**Which thickness of a film with (111) faces gives SrF2 (fluorite) the right electron affinity**

The question here is at which thickness of a film with (111) faces the electron affinity of SrF2 (fluorite) reaches 0.602 eV, within 0.010 eV. We'll answer it with PBEsol+D3(BJ) calculations in SIESTA. Keep in mind that the choices are 6.7, 10, 13.3 and 16.6 Å. We can't do a run at any other setting.

Starting at 6.7 Å, we get 0.407 eV. Too low on the first try, and that was at the end of the range, so there is nothing further in that direction. We go to 10 Å, which comes out at 0.530 eV.

Right direction, not enough. Next we try 13.3 Å, further along, and get 0.580 eV. The last step went the right way but not far enough, so we go further, to 16.6 Å. That gives 0.608 eV. So we're within the tolerance, and that ends the search.